Finding the pressure at which RbK2BiCl6 (Fm-3m) reaches the wanted effective electron mass

At which pressure does the effective electron mass of RbK2BiCl6 (Fm-3m) come to 0.54 mₑ, within 0.01 mₑ? We answer this with PBEsol calculations in VASP 6.6.1. Runs are possible only at 0, 1.5, 3 and 4.5 GPa.

We start at 0 GPa and obtain 0.67 mₑ. Result of the first run: too high, at the end of the range of settings. The search therefore continues on the one remaining side, with 1.5 GPa, which gives 0.60 mₑ.

A linear estimate from the last two runs puts the target near 2.8 GPa. We run at 3 GPa, the closest available setting, and get 0.56 mₑ. Still short of the target after a step in the right direction. The next run, at 4.5 GPa, gives 0.53 mₑ. This is close enough to the target, and the search ends after four runs.